### Adjusting thickness of a film with (110) faces to reach a set minimum direct gap for Sr2SeS (P4/mmm)

For Sr2SeS (P4/mmm), the thickness of a film with (110) faces that gives a minimum direct gap of 2.797 eV, within 0.010 eV, is sought here with r2SCAN in VASP 6.6.1. The accessible settings are limited to 6.2, 9.3, 12.4 and 15.5 Å, and no intermediate values can be run.

A first run at 12.4 Å yields 2.839 eV.
Too high so far. With only one run the direction is unknown, so 15.5 Å is tried next and gives 2.801 eV.
The search is complete, since this value is within the tolerance.